Our task is to find, among 13 crystals that contain nitrogen, a crystal whose density equals 6.02 g/cm³ within 0.40 g/cm³. Calculations with PBE in VASP are carried out for one candidate at a time. The mean atomic mass of each candidate is already known and is listed below.

```json
[
  {"candidate": "Hf3AlN4 (P4/mmm)", "mean atomic mass (u)": 77},
  {"candidate": "Be2N (P4/mmm)", "mean atomic mass (u)": 11},
  {"candidate": "TaW2N4 (Cmmm)", "mean atomic mass (u)": 86},
  {"candidate": "AlGa2N3 (I4/mmm)", "mean atomic mass (u)": 35},
  {"candidate": "SiN (Pmna)", "mean atomic mass (u)": 21},
  {"candidate": "PN (Pnma)", "mean atomic mass (u)": 22},
  {"candidate": "Ge2N (CdI2 type)", "mean atomic mass (u)": 53},
  {"candidate": "TiNCl (Pmmn)", "mean atomic mass (u)": 32},
  {"candidate": "Ba3N2 (Pm-3m)", "mean atomic mass (u)": 88},
  {"candidate": "AlN (I-4m2)", "mean atomic mass (u)": 20},
  {"candidate": "Lu3AlN4 (P4/mmm)", "mean atomic mass (u)": 76},
  {"candidate": "Ta4N3 (Pm-3m)", "mean atomic mass (u)": 109},
  {"candidate": "Mg3SnN2 (P6/mmm)", "mean atomic mass (u)": 37}
]
```

Earlier results for crystals that contain nitrogen show that those with a higher mean atomic mass mostly have a higher density as well. This guides the choice of the next candidate.

We begin with Hf3AlN4, for which the calculation gives 11.60 g/cm³.

Too high a value calls for a lower mean atomic mass. The next candidate is Mg3SnN2, at 37 u, and it yields 4.25 g/cm³.

A straight line through the last two results puts the target at a mean atomic mass of about 47 u. Of the remaining candidates, Ge2N comes nearest (53 u), and it gives 5.72 g/cm³.

The result matches the target of 6.02 g/cm³ within the tolerance, so this is the crystal we were looking for.